The target is a mean nearest-neighbour distance of 2.83 Å for Ca2AuN (Heusler), within 0.01 Å, and the setting to find is the pressure. The runs used r2SCAN in GPAW 26.7.0. We can only run the calculations at 0, 2.5, 5, 7.5 and 10 GPa.

Run one, at 5 GPa: 2.85 Å. The value so far is too high. Since pressure usually brings the atoms closer together, the next run was 10 GPa, which gave 2.80 Å. A linear estimate through the last two runs gives about 7.0 GPa. 7.5 GPa is the nearest setting there, with 2.83 Å. That is within the tolerance of the target, so the search ends here.

For reference, the full list of runs, oldest first:

| pressure (GPa) | mean nearest-neighbour distance (Å) |
|---|---|
| 5 | 2.85 |
| 10 | 2.80 |
| 7.5 | 2.83 |